This section finds the biaxial strain in the (0001) plane giving MgFe4NiO8 (R3m) a net spin moment per atom of 1.240 μB, within 0.007 μB, using BLYP calculations in SIESTA 5.4.2. All structures had been relaxed beforehand using r2SCAN. Runs exist for -2.4, -1.6, -0.8 and 0 % only. Other settings are not covered.

The search starts at 0 %, which gives 1.381 μB. Result of the first run, at an extreme setting: too high. Settings on one side are therefore excluded, and -0.8 % is run next. It gives 1.348 μB. Continuing in the same direction, the run at -1.6 % gives 1.306 μB. A straight line through the last two runs reaches the target at about -2.86 %. The nearest available setting is -2.4 %, which gives 1.243 μB. That lies within the tolerance, so no further runs are made.